Searching crystals of three elements for a wanted Debye temperature

Calculations with PET-MAD-S 1.6 in UPET 0.3.1, one candidate at a time, should find which of 12 crystals of three elements has a Debye temperature of 346 K within 10 K.

Earlier calculations give the volume per atom of each candidate, as the following table lists.

```
candidate          volume per atom (Å³)
CdPb3S4 (Pm-3m)                  25.311
Hf5GeN8 (R-3m)                   12.617
TaSF2 (P4/mmm)                   19.322
TiNbMo2 (Heusler)                16.500
TiAl2Rh (P3m1)                   15.349
W2MoN3 (P-6m2)                   10.113
Cd5PbTe6 (C2/m)                  29.235
Sn3SeS2 (P-3m1)                  25.604
Cu3SbS4 (Amm2)                   18.689
In2AuSb3 (P-3m1)                 26.750
Zr3Ta5Si8 (Pm)                   15.862
W4Si5Ge3 (Cm)                    13.983
```

Among crystals of three elements, a larger volume per atom mostly goes with a lower Debye temperature, as earlier results show. The search uses this to choose its candidates.

1. For Cd5PbTe6, the first candidate, the calculated Debye temperature is 187 K.
2. A smaller volume per atom should raise the value, so we try TaSF2 (19.322 Å³) and find 352 K.

With this result, the search has found the crystal it needs.